## Screening crystals that contain sodium for band gap

This section identifies which of 13 crystals that contain sodium has a band gap of 2.357 eV, within 0.100 eV. The band gap is calculated for one candidate at a time with r2SCAN in the unnamed plane-wave code. All structures had been relaxed with PBEsol prior to the calculations reported here. The following table gives the known mean atomic mass of every candidate.

| candidate | mean atomic mass (u) |
|---|---|
| Na2IF (R-3m) | 48.0 |
| Na2LiCuSe2 (P-6m2) | 45.7 |
| Na2Br3 (R-3c) | 57.1 |
| Na4AgBr2F3 (Immm) | 41.7 |
| Na2GeO2 (P2_12_12_1) | 30.1 |
| Na6WPbO8 (P2) | 41.1 |
| NaLiCr2F8 (Immm) | 23.8 |
| Na2SnO2 (P2_12_12_1) | 39.3 |
| NaYAu5Ir5 (Cmm2) | 171.5 |
| Na4SnO4 (P-1) | 30.5 |
| NaYAg5Ir5 (Cmm2) | 134.4 |
| NaZnSb (P4/nmm) | 70.0 |
| Na2IrO3 (C2/m) | 47.7 |

For crystals that contain sodium, previous results show a smaller band gap in most cases where the mean atomic mass is higher. This relation directs the search.

For the first candidate, Na2Br3, the calculation gives 0.000 eV. Since the result is too low, NaLiCr2F8 is chosen next for its lower mean atomic mass (23.8 u). Its calculation yields 2.709 eV. A straight line through the last two results places the target at a mean atomic mass of about 28.1 u. Of the remaining candidates, Na2GeO2 comes closest (30.1 u) and gives 3.080 eV. Against the expected trend, Na2GeO2 gives a result further from the target. The mean atomic mass is evidently not the only factor, and the search goes on. Since the result is too high, Na2IF is chosen next for its higher mean atomic mass (48.0 u). Its calculation yields 2.377 eV. The result matches the target of 2.357 eV within the tolerance, so this is the crystal that was looked for.